The question addressed here is at which biaxial strain in the (111) plane the in-plane stress of CdTe (zinc blende) reaches 1.4 GPa, within 0.2 GPa, and calculations with LAMMPS at the Stillinger-Weber level are used to answer it. In practice this question can only be addressed at -2, -1, +1 and +2 %, since these are the only settings at which runs are possible.

At -2 %, the initial calculation yields -1.7 GPa.

The result so far was too low, and since more stretching needs more tensile stress, the next run used -1 %, which gave -0.8 GPa.

A straight line through the last two runs reaches the target at about +1.4 %, and the nearest available setting, +1 %, gives 0.8 GPa.

The last two results, joined by a straight line, point to a setting of about +1.7 %. The nearest one, +2 %, gives 1.5 GPa.

The result is therefore close enough to the target, and the search concluded after four runs.

Each of the calculations discussed above is listed in the table that follows, in the order in which it was run.

| strain (%) | in-plane stress (GPa) |
|---|---|
| -2 | -1.7 |
| -1 | -0.8 |
| 1 | 0.8 |
| 2 | 1.5 |